The question is at which strain along [1-100] under uniaxial stress the volume per atom of In4Se3S (P3m1) reaches 28.65 Å³, within 0.01 Å³. I answered it with PBE+D3(BJ) calculations in VASP 6.6.1. You can't pick an arbitrary value here. Runs are possible only at -1, -0.5, 0, +0.5 and +1 %.

At 0 % the result is 28.53 Å³. At this point the result is too low. The physics helps here: stretching a crystal usually gives it more volume. So +1 % is the sensible next step, and it returns 28.65 Å³. That meets the target within the tolerance, and the search ends here.